Question: which of 9 crystals that contain tin has a minimum direct gap of 2.1 eV, within 0.1 eV? The minimum direct gap is calculated for one candidate at a time, with WC in GPAW. Listed here: formation energy for every candidate, taken from earlier calculations.

```json
[
  {"candidate": "Be2GeSnAs4", "structure": "I-4", "formation energy (eV/atom)": -0.16},
  {"candidate": "SiSn", "structure": "P3m1", "formation energy (eV/atom)": 0.12},
  {"candidate": "HfSnO4", "structure": "P-4m2", "formation energy (eV/atom)": -2.56},
  {"candidate": "CdSnSe2", "structure": "P-4m2", "formation energy (eV/atom)": -0.29},
  {"candidate": "BaSnTe2", "structure": "R-3m", "formation energy (eV/atom)": -0.97},
  {"candidate": "SiSn6O8", "structure": "F-43m", "formation energy (eV/atom)": -1.60},
  {"candidate": "SnS2", "structure": "Fd-3m", "formation energy (eV/atom)": -0.44},
  {"candidate": "Ti2SnPbO6", "structure": "P4mm", "formation energy (eV/atom)": -2.35},
  {"candidate": "SnF3", "structure": "Fm-3m", "formation energy (eV/atom)": -2.40}
]
```

Guide for the choice: in earlier results for crystals that contain tin, a higher formation energy mostly comes with a smaller minimum direct gap.

Beginning with SiSn6O8 gives 1.6 eV. To bring the value up, Ti2SnPbO6 is chosen (formation energy -2.35 eV/atom, lower). Result: 2.1 eV. That matches. Search done after two runs.